Which of 8 crystals that contain titanium has a density of 4.6 g/cm³, within 0.1 g/cm³? To find out, we calculate the density of one candidate after another with PBE in VASP. The following table lists the candidates together with their known mean atomic mass.

```
candidate   structure  mean atomic mass (u)
LaTiAl2O6         R32                 33.67
TiB              Pnma                 29.34
Hf3Ti3N8         Imm2                 56.51
Ba2Ti3PbO9     P4/mmm                 51.30
Ti2NbMo3N6       P3m1                 46.71
SrZrTiPbO6      F-43m                 52.99
Ti3WO8           C2/m                 37.95
TiNbV2O8         Cmmm                 30.89
```

Earlier results for crystals that contain titanium show that those with a higher mean atomic mass mostly have a higher density. This guides the choice of the next candidate.

The search begins with LaTiAl2O6. Its calculated density is 5.4 g/cm³. This is too high, so a crystal with a lower mean atomic mass is next: TiB, whose mean atomic mass is 29.34 u. It gives 4.6 g/cm³. This crystal therefore meets the requirement, which completes the search.